The aim was to find which of 9 films that contain bismuth has an ionisation energy of 4.9 eV to within 0.1 eV. Candidates were calculated one after another with VASP 6.6.1 at the PBEsol level.

For each candidate, the mean nearest-neighbour distance obtained in earlier calculations is summarized in the table below.

| candidate | crystal structure | film | mean nearest-neighbour distance (Å) |
|---|---|---|---|
| BiSbSe3(100) | Pnma | 5.8 Å | 2.69 |
| ZnBi(010) | Pbca | 7.9 Å | 2.70 |
| Na6BiSb(11-20) | P-6m2 | 10.7 Å | 3.09 |
| BaLaHfBiO6(001) | – | 9 Å, Bi at the surface | 2.16 |
| Na3Bi(0001) | P6_3/mmc | 9.6 Å | 3.14 |
| LaBiSe2O(100) | P4/nmm | 4.1 Å | 2.49 |
| SrHfBiSb(11-20) | R3m | 4.3 Å | 2.93 |
| ZnSiBiAs(11-20) | R3m | 4.2 Å | 2.39 |
| Bi2O3(100) | P2_1/c | 10.8 Å | 2.17 |

Among films that contain bismuth, a larger mean nearest-neighbour distance has been found in earlier results to go mostly with a lower ionisation energy, and the selection was guided accordingly.

The calculation for BaLaHfBiO6(001), chosen as the first candidate, yielded 5.3 eV. This result is too high, so a crystal with a larger mean nearest-neighbour distance was chosen next: ZnSiBiAs(11-20), whose mean nearest-neighbour distance is 2.39 Å. It gave 4.9 eV. Since this result lies within the tolerance, the search was concluded with this crystal.